Search of crystals of space group R-3m for a given volume per atom

PET-OMAD-S calculations in UPET 0.3.1, one candidate at a time, seek a volume per atom of 20.5 Å³ (within 0.6 Å³) among 10 crystals of space group R-3m.

The table gives the mean atomic mass, already known, for every candidate.

```json
[
  {"candidate": "CdZnS2", "mean atomic mass (u)": 60.5},
  {"candidate": "Pb2TeSe", "mean atomic mass (u)": 155.2},
  {"candidate": "TaWGe2", "mean atomic mass (u)": 127.5},
  {"candidate": "Ga", "mean atomic mass (u)": 69.7},
  {"candidate": "ScAlIn2N4", "mean atomic mass (u)": 44.7},
  {"candidate": "ScGaIn2N4", "mean atomic mass (u)": 50.0},
  {"candidate": "Zr2HfTi2N5", "mean atomic mass (u)": 52.7},
  {"candidate": "As", "mean atomic mass (u)": 74.9},
  {"candidate": "GaInTe2", "mean atomic mass (u)": 109.9},
  {"candidate": "Ga2PN", "mean atomic mass (u)": 46.1}
]
```

Earlier results for crystals of space group R-3m show that a higher mean atomic mass mostly goes with a larger volume per atom. This guides the choice among the candidates.

The first candidate is ScAlIn2N4, with a volume per atom of 11.1 Å³.

Since the value is too low, the search moves to a higher mean atomic mass: GaInTe2 (109.9 u), giving 26.7 Å³.

The last two results, joined by a straight line, reach the target at a mean atomic mass of about 84.0 u. Of the remaining crystals, As with 74.9 u is closest. It gives 20.7 Å³.

This crystal meets the target 20.5 Å³ within the tolerance and ends the search after three runs.